Problem: find a crystal among 10 films with (010) faces with an electron affinity of 4.237 eV, within 0.030 eV. Method: calculate the electron affinity with HSE06 in VASP, candidate by candidate. Before these calculations, the structures had been relaxed with PBEsol.

Earlier calculations give the band gap of each candidate, as listed in the table below.

```json
[
  {"candidate": "SiGe(010)", "crystal structure": "Imm2", "film": "12.9 Å, H-capped", "band gap (eV)": 1.11},
  {"candidate": "CdHg2Te2S(010)", "crystal structure": "–", "film": "14 Å, S at the surface", "band gap (eV)": 0.83},
  {"candidate": "Sr2Ca2H7Br(010)", "crystal structure": "–", "film": "14 Å, Br at the surface", "band gap (eV)": 4.23},
  {"candidate": "Al4SbAs2P(010)", "crystal structure": "Cm", "film": "4.1 Å", "band gap (eV)": 2.52},
  {"candidate": "ZnCdSe2(010)", "crystal structure": "Cm", "film": "10.3 Å", "band gap (eV)": 2.62},
  {"candidate": "CdGeSnO4(010)", "crystal structure": "–", "film": "10 Å, Ge at the surface", "band gap (eV)": 2.49},
  {"candidate": "InTe(010)", "crystal structure": "C2/m", "film": "4.4 Å", "band gap (eV)": 1.30},
  {"candidate": "AlIn2Sb2P(010)", "crystal structure": "Cm", "film": "8.8 Å", "band gap (eV)": 1.63},
  {"candidate": "Al5InP6(010)", "crystal structure": "Cm", "film": "17.6 Å", "band gap (eV)": 1.82},
  {"candidate": "ZrInAgTe3(010)", "crystal structure": "P2_1/m", "film": "4.1 Å", "band gap (eV)": 1.63}
]
```

In films with (010) faces, as earlier results show, the electron affinity is mostly smaller where the band gap is larger. This points to which candidate to take.

1. Our first choice is ZnCdSe2(010), and its electron affinity is 3.696 eV.
2. The result is below the target. We therefore turn to a crystal with a smaller band gap, namely Al5InP6(010) (1.82 eV), and obtain 4.289 eV.
3. Since the value is too high, we choose CdGeSnO4(010), whose band gap is larger, at 2.49 eV. Its result is 4.223 eV.

This is the crystal we were looking for, so the search ends here.